At which biaxial strain in the (0001) plane does the mean nearest-neighbour distance of TaNbCN (P-6m2) reach 2.2277 Å, within 0.0020 Å? We answer this with calculations using PBEsol in Quantum ESPRESSO. Runs are available at -2, -1, 0, +1 and +2 % and at no other settings.

Starting at 0 %, the calculation returns 2.2135 Å. A value that is too low can be corrected with some basic physics: stretching a crystal usually moves its atoms apart. So we move to +1 %. This gives 2.2232 Å. Since the last step helped but fell short, the next run is at +2 %, further along. It gives 2.2330 Å. The search ends without a match. The settings +1 % and +2 % sit next to each other, and the target of 2.2277 Å falls between their results, yet both miss the tolerance. Of the two, +1 % comes closest with 2.2232 Å. If we draw a straight line between the two results, it meets the target at roughly +1.5 %.